This search concerned the strain along [11-20] under uniaxial stress needed for W2TeSe3 (P3m1) to reach a volume per atom of 22.655 Å³, within 0.020 Å³. The volume per atom was calculated with optB88-vdW, using CP2K. Runs were possible at -3, -2, -1 and 0 % and at no intermediate or further settings.

The search began at 0 %, which gave 22.795 Å³. The value so far was too high. Since stretching a crystal usually gives it more volume, the next run used -1 %, which gave 22.655 Å³. At -1 % the result, 22.655 Å³, met the target, so no further runs were needed beyond these two runs.